# A search among crystals of space group R3 for a specified mean nearest-neighbour distance

Which of 8 crystals of space group R3 has a mean nearest-neighbour distance of 2.5408 Å, within 0.0090 Å? The mean nearest-neighbour distance is calculated for one candidate at a time with vdW-DF-cx in SIESTA.

Each candidate is listed below together with its known mean atomic mass.

```
candidate  mean atomic mass (u)
Sc2I3Br3                     89
Sc2GaInS6                    47
Ag3SI                        97
Ag3SBr                       87
GaIn3S6                      61
Li2TaSbO6                    41
Al6AsP5                      33
Ag3SCl                       78
```

The selection is guided by a trend seen in earlier results for crystals of space group R3: those with a higher mean atomic mass tend to have a larger mean nearest-neighbour distance. For the first candidate, Sc2I3Br3, the mean nearest-neighbour distance comes out as 2.7293 Å. Being too high, the last result points to a lower mean atomic mass. GaIn3S6, with 61 u, is calculated next and gives 2.5173 Å. The last value being too low, Ag3SCl follows, with a higher mean atomic mass of 78 u. It returns 2.5390 Å. With this result inside the tolerance, the crystal is identified and the search stops.